## InAs (zinc blende): ionisation energy against thickness of a film with (110) faces

Target: an ionisation energy of 4.92 eV for InAs (zinc blende), within 0.01 eV. The thickness of a film with (110) faces is varied in PBEsol runs with VASP. Runs are possible only at 4.3, 8.6, 12.9 and 17.2 Å.

First run at 4.3 Å: 5.11 eV.

Because the first run already sits at the end of the available range and its result is too high, the search continues on the one remaining side with 8.6 Å, which yields 4.92 eV.

The target, 4.92 eV, is reached within tolerance, so the search ends here after two runs.